# The density of crystals of four elements: locating a match

We look for a crystal with a density of 7.14 g/cm³ within 0.40 g/cm³ among 14 crystals of four elements. Each candidate gets its own PBEsol calculation in GPAW 26.7.0. The mean atomic mass is known beforehand for every candidate, as the table shows.

| candidate | mean atomic mass (u) |
|---|---|
| RbK3Na4Te4 (P-43m) | 67.09 |
| MnFeCoNi (Pmmm) | 57.10 |
| Li2MgSnS4 (Pc) | 35.64 |
| ZrPdSiGe (Pm) | 74.59 |
| ZrTiTaN3 (P3m1) | 60.34 |
| Zr10AlGaSn6 (P-31m) | 95.62 |
| Hf2Si2TeS (P4mm) | 95.47 |
| Ta2Ge2BiSb (P4mm) | 139.65 |
| TiCo2MoSi2 (Pmc2_1) | 52.98 |
| NbSi7Ge4C4 (P3m1) | 39.25 |
| Ti2TaPd3Ge3 (Amm2) | 90.43 |
| CsNaGeH6 (F-43m) | 26.06 |
| CsZn4AsN2 (P4/mmm) | 62.17 |
| Ru3OsGeSn3 (P1) | 115.27 |

Among crystals of four elements, a higher mean atomic mass mostly goes with a higher density, according to earlier results. This guides our choice of candidates.

First we compute ZrTiTaN3 and find a density of 9.54 g/cm³. The value lies above the target, so the next candidate has a lower mean atomic mass: Li2MgSnS4 at 35.64 u, giving 2.67 g/cm³. A straight line through the last two results places the target at a mean atomic mass of about 51.71 u. Among the remaining candidates, TiCo2MoSi2 comes nearest, with 52.98 u, and gives 7.07 g/cm³. The result satisfies the target 7.14 g/cm³, so the search ends here. It takes three runs.